We seek the share of Ni replaced by Pd for which the lattice parameter a of FeNi5Pt2 (P4/mmm) equals 5.227 Å within 0.008 Å. The calculations are done with SevenNet-l3i5 using SevenNet. Calculations could be carried out at 0, 5, 10 and 20 % and at no other settings.

The starting point is 10 %. It gives 5.261 Å. The value exceeds the target. A second run at 0 % is needed to find the direction. It yields 5.185 Å.

By a linear estimate, the target lies at roughly 5.5 %. The run is made at 5 %, the nearest available setting. It returns 5.225 Å. The target is reached at 5 %, with 5.225 Å. In total, three runs were made.